Among 9 crystals that contain zinc, I look for one with a maximum zone-centre phonon frequency without LO shift of 243.05 cm⁻¹, within 20.00 cm⁻¹, calculating one candidate at a time with MACE-MPA-0 in MACE 0.3.16. From earlier calculations, the candidates have the following values of volume per atom.

| candidate | structure | volume per atom (Å³) |
|---|---|---|
| ZnIn5 | R32 | 25.5 |
| ZnCuO2 | P4/nmm | 13.0 |
| Zn2TeSe | R-3m | 21.5 |
| ZnSiTe3 | R3c | 27.0 |
| ZnO | R3m | 12.4 |
| Ca2MgZn2O5 | R3m | 14.7 |
| SrYTaZnO6 | F-43m | 12.8 |
| Mg3Zn2Se5 | C2/m | 20.2 |
| Zn4GaRe | F-43m | 13.9 |

For crystals that contain zinc, earlier results show the maximum zone-centre phonon frequency without LO shift mostly falling as the volume per atom rises. I use this to pick the next candidate. My first calculation is for SrYTaZnO6 and gives 855.16 cm⁻¹. That is too high, so I take a crystal with a larger volume per atom next: ZnSiTe3, whose volume per atom is 27.0 Å³. It gives 256.50 cm⁻¹. That does it: ZnSiTe3 gives 256.50 cm⁻¹, within range of 243.05 cm⁻¹.